**Tuning of the mean nearest-neighbour distance of NbPCl (P-6m2) by pressure**

The pressure at which the mean nearest-neighbour distance of NbPCl (P-6m2) reaches 2.472 Å within 0.001 Å is sought. It is determined by PBE+D3(BJ) calculations with GPAW. Results can be obtained at 0, 1.5, 3 and 6 GPa and at no intermediate or additional settings.

At 0 GPa, a value of 2.497 Å is obtained. It is known that pressure usually brings the atoms closer together. With the current value too high, 1.5 GPa was therefore chosen next, and 2.490 Å was obtained. A linear estimate from the last two runs puts the target near 5.4 GPa. At 6 GPa, the closest setting available, 2.472 Å is obtained. With 2.472 Å at 6 GPa, the 2.472 Å target is reached after three runs.